### Biaxial strain in the (001) plane as a control on the mean nearest-neighbour distance of Ge4SnSe4S (C2/m)

I sought the biaxial strain in the (001) plane at which the mean nearest-neighbour distance of Ge4SnSe4S (C2/m) comes to 2.7391 Å with a tolerance of 0.0004 Å, running PET-OMAD-S calculations in UPET at several settings. The available data are limited to the settings 0, +0.5, +1 and +1.5 %.

At 0 %, the starting point, the result is 2.7361 Å.

The value so far is too low. Since stretching a crystal usually moves its atoms apart, I move to +1 %, which gives 2.7417 Å.

From the last two runs, a linear estimate puts the target at roughly +0.54 %. At +0.5 %, the nearest available setting, the result is 2.7393 Å.

This meets the target of 2.7391 Å within the tolerance, which concludes the search.

I summarise the runs of this section in the table below, keeping the order in which they were done.

| strain (%) | mean nearest-neighbour distance (Å) |
|---|---|
| 0 | 2.7361 |
| 1 | 2.7417 |
| 0.5 | 2.7393 |